# Looking through crystals that contain bismuth for a set value of formation energy

This search goes through 13 crystals that contain bismuth one at a time, calculating the formation energy with PBE in the unnamed plane-wave code, until one reaches -1.5942 eV/atom within 0.0900 eV/atom.

Values of volume per atom already calculated for the candidates:

```
candidate   structure  volume per atom (Å³)
GeBi2Te2S2       Imm2                 34.04
Pt4BiSb7           R3                 23.83
Sr2NbBiO6      P4/mmm                 15.58
KNb2BiO6        Fm-3m                 13.33
AlFe2BiO6          R3                 11.27
WBiP           Pmn2_1                 21.37
VBiO3             R3m                 12.96
Ga2BiSb           R3m                 31.73
Bi5Sb3            R3m                 35.20
Hg3Bi2          P-3m1                 30.46
BaCdBiF        P4/nmm                 27.65
In4Au6SnBi       C2/m                 23.46
BaMnBiP        I4/mmm                 27.56
```

Earlier results for crystals that contain bismuth show that those with a larger volume per atom mostly have a higher formation energy, which guides the choice here. We begin with BaMnBiP. Its formation energy is calculated as -0.6421 eV/atom. Above target, hence a candidate with a smaller volume per atom: WBiP, with 21.37 Å³, giving 0.2796 eV/atom. WBiP does not follow the rule of thumb: its result is further from the target. Volume per atom alone is not enough to guide the choice, and we go on. Since that is too high, AlFe2BiO6 is run next for its smaller volume per atom (11.27 Å³). It gives -1.5679 eV/atom. That is the one. Three runs in all.